For KMgF3 (cubic perovskite), the uniaxial strain along z is varied until the minimum direct gap comes within 0.01 eV of 7.40 eV. All runs use PBEsol in the unnamed plane-wave code. Only 0, +0.6, +1.8, +2.4 and +3 % can be used as settings.

First run: 7.44 eV at 0 %. The search began at the end of the range. That first value was too high. So the remaining settings all lie on one side. Next comes +0.6 %, which gives 7.40 eV. The search ends here, after two runs. The result is within the tolerance.